Which of the crystals that contain magnesium has the band gap we are after

Which of the 11 crystals that contain magnesium has a band gap of 1.06 eV, give or take 0.06 eV? I checked one candidate at a time with LDA calculations in SIESTA 5.4.2. Before these calculations, I relaxed the structures with r2SCAN.

Below is the mean atomic mass of each candidate, which was known beforehand.

\begin{tabular}{lrr}
\hline
candidate & structure & mean atomic mass (u) \\
\hline
MgAg3 & P6\_3/mmc & 87 \\
MgZn2Cd3O6 & P31m & 49 \\
BaMg2Ge2 & I4/mmm & 66 \\
MgAg2GeSe4 & I-4 & 79 \\
Mg4Hg2TeSe5 & P3m1 & 85 \\
MgBi2O6 & P-42\_1m & 60 \\
MgCdSi2P4 & I-4 & 40 \\
MgGaAu2 & P6\_3/mmc & 122 \\
Mg2TaN3 & C2/m & 45 \\
Mg6CdO7 & I4/mmm & 26 \\
Mg4Cl5F3 & P-43m & 28 \\
\hline
\end{tabular}

For crystals that contain magnesium, previous results suggest that the mean atomic mass and the band gap mostly move in opposite directions. Candidates with a higher mean atomic mass should therefore have a smaller band gap, and I chose on that basis.

I started with MgCdSi2P4, which gave 1.39 eV. Since the result was too high, I moved to a crystal with a higher mean atomic mass, MgZn2Cd3O6 (49 u), and got 0.29 eV. Drawing a straight line through the last two points suggests a mean atomic mass of roughly 43 u. The closest remaining candidate is Mg2TaN3, at 45 u, which gave 1.08 eV. That matches the target of 1.06 eV, so the search among the crystals ended here after three runs.